Sought: a crystal among 11 crystals that contain magnesium with a mean nearest-neighbour distance of 1.82 Å, to within 0.04 Å. Calculations use revTPSS in VASP, one candidate after another. The known mean atomic masses of the candidates are listed below.

```
candidate              mean atomic mass (u)
MgNiSb (half-Heusler)                  68.3
MgCdSnO3 (Pmm2)                        50.6
CsMgBi (P4/nmm)                       122.1
MgPbTeSe (P3m1)                       109.5
MgGeN2 (P2_1/c)                        31.2
MgSe (rock salt)                       51.6
MgZnO2 (Cmmm)                          30.4
Mg2SiO4 (spinel)                       20.1
MgCd3O4 (Pm-3m)                        53.2
MgCdTe2 (P3m1)                         98.0
MgZn2O3 (R3)                           33.8
```

Among crystals that contain magnesium, a higher mean atomic mass mostly goes with a larger mean nearest-neighbour distance, according to earlier results. The choice of candidate follows this. The first candidate is MgCdTe2, and its mean nearest-neighbour distance comes out as 2.82 Å. The result is too high. Next is MgZnO2, whose mean atomic mass is lower at 30.4 u, and it gives 1.96 Å. Since the value is too high, Mg2SiO4 follows, with its lower mean atomic mass of 20.1 u. The result is 1.79 Å. This crystal meets the target within the tolerance, which ends the search.